Target uniaxial stress for CaC2 (I4/mmm) through adjustment of the strain along [110] under uniaxial stress

The question here is at which strain along [110] under uniaxial stress the uniaxial stress of CaC2 (I4/mmm) reaches 2.662 GPa, within 0.300 GPa. We answer it with r2SCAN calculations in VASP 6.6.1. Keep in mind that calculations can be run only at -3, -1.5, +1.5 and +3 %, so the answer has to be one of these settings.

Our starting point is -3 %, which gives -3.863 GPa. The result so far is too low, and more stretching needs more tensile stress. On that basis the search continues with -1.5 %, which returns -1.770 GPa. From the last two runs, a linear estimate gives about +1.7 %. At +1.5 %, the nearest available setting, the result is 1.490 GPa. Following a straight line through the last two runs leads to roughly +2.6 %. The closest available setting, +3 %, yields 2.733 GPa. The result lies within the tolerance, which completes the search after four runs.